**Pressure and the lattice parameter a of ZnGaTlO4 (R3m)**

At which pressure does the lattice parameter a of ZnGaTlO4 (R3m) reach 3.354 Å, within 0.002 Å? Calculations with PET-MAD-S 1.6 in UPET answer this. The available settings are 0, 1.5, 3 and 4.5 GPa. No others can be used.

At 0 GPa, the first run yields 3.386 Å.

The current result is too high. Because pressure usually shortens the lattice parameters, the search turned to 3 GPa, which gave 3.364 Å.

A linear estimate from the last two runs points to about 4.4 GPa. We run the closest setting, 4.5 GPa, and get 3.354 Å.

The value falls within the tolerance. The search took three runs in all.

Each run is listed in the table below, in sequence.

```
pressure (GPa),a (Å)
0,3.386
3,3.364
4.5,3.354
```